We look for the biaxial strain in the (0001) plane at which Al7Sb3As4 (R3m) has a volume per atom of 24.5 Å³, within 0.1 Å³, and run PBE calculations in VASP 6.6.1 to find it. A run is possible at -4.5, -3, -1.5 and 0 %, and at no setting in between or beyond.

We start at 0 % and obtain 26.3 Å³. The current value is too high, and stretching a crystal usually gives it more volume. The search therefore continues with -1.5 %, where it finds 25.7 Å³.

Drawing a straight line through the last two results, we expect the target at about -4.5 %. The run at -4.5 %, the nearest option, yields 24.6 Å³. This value falls within the tolerance of the target, so the search ends here after three runs.